We search 11 films that contain arsenic for one with a surface energy of 0.73 J/m², within 0.02 J/m², computing candidates one by one with HSE06 in VASP. From earlier calculations, the mean nearest-neighbour distance of every candidate is already known:

| candidate | crystal structure | film | mean nearest-neighbour distance (Å) |
|---|---|---|---|
| Al4GaAsP4(010) | Cm | 3.9 Å | 2.296 |
| AlCdAsSe(11-20) | R3m | 8.2 Å | 2.459 |
| Al2AsP(100) | Pmn2_1 | 5.9 Å | 2.354 |
| Al3Ga3Sb2As3P(010) | Cm | 6.1 Å | 2.453 |
| SrZnAsF(100) | P4/nmm | 4.1 Å | 2.416 |
| AgPbAsS3(001) | P2_1/c | 3.6 Å | 2.389 |
| ZnAlAsSe(11-20) | R3m | 6.0 Å | 2.407 |
| Al2BAs3(010) | Imm2 | 22.8 Å | 2.219 |
| AlInAs2(11-20) | P3m1 | 12.4 Å | 2.489 |
| Al4Sb2AsP(010) | Cm | 6.2 Å | 2.448 |
| AlGa2As2P(010) | Imm2 | 17.8 Å | 2.393 |

Among films that contain arsenic, a larger mean nearest-neighbour distance has mostly gone with a lower surface energy in earlier results, and the search uses this as a guide. For Al3Ga3Sb2As3P(010), the first candidate, the result is 0.70 J/m². Below target, so we choose a smaller mean nearest-neighbour distance. SrZnAsF(100) (2.416 Å) gives 0.62 J/m². Contrary to the rule of thumb, SrZnAsF(100) moved further from the target. Mean nearest-neighbour distance alone does not decide the outcome, and we carry on. Since the result falls short, the next pick has a smaller mean nearest-neighbour distance: AgPbAsS3(001) at 2.389 Å, yielding 0.15 J/m². Against expectation, AgPbAsS3(001) took the value away from the target. Clearly more than mean nearest-neighbour distance matters here, and the search goes on. With the result too low, we turn to Al2BAs3(010), which has a smaller mean nearest-neighbour distance (2.219 Å). Result: 1.04 J/m². The linear estimate from the last two results is a mean nearest-neighbour distance of about 2.278 Å. Al4GaAsP4(010), with 2.296 Å, is nearest among those left and gives 0.72 J/m². This crystal is the one sought, so the search ends after five runs.